### Determination of the pressure that sets the lattice parameter a of KBiO2 (R-3m)

For KBiO2 (R-3m), the pressure is varied until the lattice parameter a equals 3.522 Å within 0.004 Å. Each run uses r2SCAN+D3(BJ) in VASP 6.6.1. Runs are possible only at the following settings: 0, 2.5, 5 and 7.5 GPa.

Starting point: 0 GPa, with a result of 3.573 Å. With the result too high, the search turns to the side indicated by physics: pressure usually shortens the lattice parameters. Accordingly, 2.5 GPa is run next and returns 3.544 Å.

The last two runs define a straight line that meets the target at about 4.4 GPa. At 5 GPa, the nearest setting available, the result is 3.520 Å. The result matches 3.522 Å within the tolerance. The search ends here.